SiC (P6_3mc): choosing the biaxial strain in the (0001) plane to reach a target density

The target is a density of 3.27 g/cm³ for SiC (P6_3mc), with a tolerance of 0.01 g/cm³. We vary the biaxial strain in the (0001) plane and calculate each setting with PET-OMat-S in UPET 0.3.1. Keep in mind that calculations can be run only at -2.4, -1.6, -0.8 and 0 %, so the answer has to be one of these settings.

Our starting point is 0 %, which gives 3.17 g/cm³.

The result so far is too low, and stretching a crystal usually lowers its density. On that basis the search continues with -1.6 %, which returns 3.27 g/cm³. The result lies within the tolerance, which completes the search after two runs.